## Setting the Debye temperature of YCu (CsCl type) through the choice of share of Cu replaced by In

We look for the share of Cu replaced by In that brings the Debye temperature of YCu (CsCl type) to 203.11 K, to within 6.00 K, with SevenNet-l3i5 calculations run in SevenNet. Calculations are limited to the settings 0, 25, 50 and 75 %.

At 0 %, the first result is 241.72 K. Since the first run, at an extreme setting, came out too high, the search can only move in one direction. 25 % is next and yields 239.14 K. The value moved toward the target without reaching it. Going further, to 50 %, gives 220.93 K. A straight line through the last two runs reaches the target near 74 %. The nearest available setting is 75 %, which gives 188.59 K. Between the neighbouring settings 50 % and 75 % the result passes 203.11 K, yet both miss the tolerance. The nearer is 75 % at 188.59 K, and interpolating between them gives roughly 64 %.